Here the goal is a formation energy of −3.5288 eV/atom, to within 0.0800 eV/atom, and the candidates are 16 crystals that contain zirconium. Using SevenNet-0+D3(BJ) in SevenNet 0.13.0, we calculate them one at a time. We can start from earlier results, which give the following values of volume per atom for the candidates.

```
candidate   structure  volume per atom (Å³)
ZrTiO4           Pmmm                 11.87
MgZr2O5          Cmcm                 13.68
ZrHf2Se4S2         Cm                 23.22
Sr2ZrPbO6       Fm-3m                 14.97
Sr2ZrHfO6        Pmm2                 14.32
Zr2N2O         I4/mmm                 17.99
Zr3PbO8          Cmmm                 13.39
SrCaZr2O6      P4/mmm                 14.38
ZrPtSe4          P2/m                 21.99
BaSrZr2O6        Cmmm                 14.71
ZrO2           P2_1/c                 11.93
LaYZr2O7         Imma                 13.88
Sr2ZrPbO6        Pmm2                 15.08
Ba3ZrTi2O9       Cmm2                 13.85
ZrSnPb2O6          Cm                 14.43
ZrHfO4             Pc                 11.30
```

The choice is guided by a pattern seen earlier in crystals that contain zirconium. Those whose volume per atom is larger mostly have a higher formation energy.

We start with MgZr2O5, which comes out at −3.2199 eV/atom.

That is too high, so the next pick has a smaller volume per atom: ZrO2, at 11.93 Å³. It gives −3.4382 eV/atom.

The result is above the target, so we turn to a crystal with a smaller volume per atom, namely ZrHfO4 (11.30 Å³), which gives −3.5370 eV/atom.

That matches the target of −3.5288 eV/atom, so this crystal is the one the search was after.